# Finding a crystal with a chosen formation energy among crystals that contain zinc

Among 9 crystals that contain zinc, we look for a formation energy of −1.01 eV/atom. Anything within 0.03 eV/atom will do. The formation energy comes from r2SCAN+rVV10 calculations in the unnamed plane-wave code, done for one candidate after another. From earlier calculations, we have the following values of volume per atom.

<table>
<tr><th>candidate</th><th>structure</th><th>volume per atom (Å³)</th></tr>
<tr><td>ZnSiN2</td><td>R3m</td><td>10.39</td></tr>
<tr><td>MgZn2Ge3O6</td><td>P3m1</td><td>14.66</td></tr>
<tr><td>MgZn5Te3Se3</td><td>P3m1</td><td>25.99</td></tr>
<tr><td>ZnSnS2</td><td>Pm</td><td>25.48</td></tr>
<tr><td>Zn5CdTe3Se3</td><td>P3m1</td><td>26.19</td></tr>
<tr><td>ZnInAsTe</td><td>R3m</td><td>28.18</td></tr>
<tr><td>MgZnAl2Ga2O8</td><td>Imm2</td><td>9.82</td></tr>
<tr><td>Mg2Zn2Cd2Se5S</td><td>P3m1</td><td>25.00</td></tr>
<tr><td>ScZnPt</td><td>Cmcm</td><td>16.91</td></tr>
</table>

For crystals that contain zinc, past results show a trend. When the volume per atom is larger, the formation energy is mostly higher as well. We let this guide the search. The first candidate is ZnSnS2. Its formation energy comes out at −0.60 eV/atom. Since the value exceeds the target, the next candidate should have a smaller volume per atom. This is Mg2Zn2Cd2Se5S, at 25.00 Å³, which yields −0.99 eV/atom. Mg2Zn2Cd2Se5S gives −0.99 eV/atom. That meets the target of −1.01 eV/atom. It took two runs.